Selection of a crystal from crystals that contain indium for a set Debye temperature

A search was made among 12 crystals that contain indium for a Debye temperature of 149.0 K, within 10.0 K, with each candidate calculated in turn using PBEsol in the unnamed plane-wave code. The table below gives the known mean atomic mass of each candidate.

```
candidate         mean atomic mass (u)
KInS2 (I4/mcm)                    54.5
Ga5InSb6 (P3m1)                   99.5
Al3InSb3As (R3m)                  79.5
ZnInCuSe3 (Cm)                    80.1
GaInS3 (R32)                      56.1
In3Pb (Cmmm)                     137.9
GaIn2B5N8 (Pm)                    29.1
ScGaIn2O6 (R3)                    44.0
Li2GaInS4 (I-4)                   40.8
In4Te5S (Cm)                     112.9
In2TeS (Pmn2_1)                   97.3
Ga3In2P5 (R3m)                    59.4
```

The choice of candidates was guided by earlier results for crystals that contain indium, in which the Debye temperature was mostly lower where the mean atomic mass was higher.

The first calculation, for Li2GaInS4, yielded 290.2 K.

To lower the result, a candidate with a higher mean atomic mass was selected, namely ZnInCuSe3 (80.1 u). It gave 242.1 K.

The value lay above the target, so the search moved to a higher mean atomic mass. For Ga5InSb6, with 99.5 u, the calculation gave 238.3 K.

As the value exceeded the target, the next candidate was In4Te5S, whose mean atomic mass was higher at 112.9 u. The result was 152.1 K.

The crystal was therefore the one sought, and the search concluded.